This exercise looks for a formation energy of −1.84 eV/atom, within 0.06 eV/atom, among 10 crystals of space group Pmmm. Candidates are run one after the other with SevenNet-0+D3(BJ) in SevenNet 0.13.0. The table below lists the volume per atom of each candidate from earlier calculations.

```
candidate      volume per atom (Å³)
SiGeSn2O8                    10.648
SnSiO4                       10.187
BaSrTiSnO6                   13.229
BaSrHfTiO6                   13.367
SrHfTiPbO6                   13.098
GeSnO4                       11.064
HfTiO4                       11.560
ZrTiO4                       11.870
Hf4SiGeSn2O16                11.509
ZrHfTi2O8                    11.719
```

For crystals of space group Pmmm, earlier results link a larger volume per atom to a lower formation energy in most cases. The choice of candidates follows this rule.

The search begins with BaSrHfTiO6, which gives −3.36 eV/atom. We need a higher value and therefore a smaller volume per atom. The next candidate, SiGeSn2O8 (10.648 Å³), yields −1.88 eV/atom. The result matches the target of −1.84 eV/atom, so this is the crystal sought. The search ends after two runs.